Target: a shear modulus of 24.05 GPa ± 4.00 GPa, among 13 crystals of space group Pmm2. Each shear modulus is calculated individually with SevenNet-0 in SevenNet 0.13.0. Earlier calculations give the following values of mean nearest-neighbour distance for the candidates.

| candidate | mean nearest-neighbour distance (Å) |
|---|---|
| NiCu5AgPt | 2.5584 |
| GeSn2Pb | 2.7793 |
| VW2MoC4 | 2.1696 |
| MnCo2Ni | 2.4546 |
| HfMoN2 | 2.2143 |
| AlCu6Sn | 2.5967 |
| FeCoNi2PdPt3 | 2.5650 |
| Al5BAs6 | 2.3529 |
| Zn11Cd | 2.7333 |
| MgHf2Nb | 2.9892 |
| CrMoN2 | 2.0741 |
| MgHf2Ti | 3.0252 |
| NaLiTa2O6 | 2.0144 |

Previous results for crystals of space group Pmm2 show mean nearest-neighbour distance and shear modulus moving in opposite directions in most cases, with a larger mean nearest-neighbour distance usually paired with a lower shear modulus. This guides the selection.

The search begins with Zn11Cd, whose shear modulus is 5.84 GPa. That is too low, so a crystal with a smaller mean nearest-neighbour distance comes next: AlCu6Sn, with a mean nearest-neighbour distance of 2.5967 Å. It gives 24.43 GPa. This crystal matches the target of 24.05 GPa, and the search ends after two runs.